The question is which share of Sb replaced by P brings the maximum zone-centre vibration frequency of GaSb (zinc blende) to 346.4 cm⁻¹ within 5.0 cm⁻¹. I calculate this with PBEsol in VASP. I can give results for 0, 25, 50, 75 and 100 % only, since these are the settings at which runs are possible.

Starting at 100 %, I get 359.3 cm⁻¹. At the extreme setting used first, the computed value is too high. The remaining settings lie on a single side, and 50 % is taken next. It gives 321.6 cm⁻¹. Drawing a straight line through the last two results, I expect the target at about 83 %. At 75 %, the nearest setting, I get 335.4 cm⁻¹. No setting meets the tolerance. The target of 346.4 cm⁻¹ lies between the results for 75 % and 100 %, which are neighbours, but neither is close enough. The closest is 75 % with 335.4 cm⁻¹, and a straight line between the two results reaches the target at about 87 %.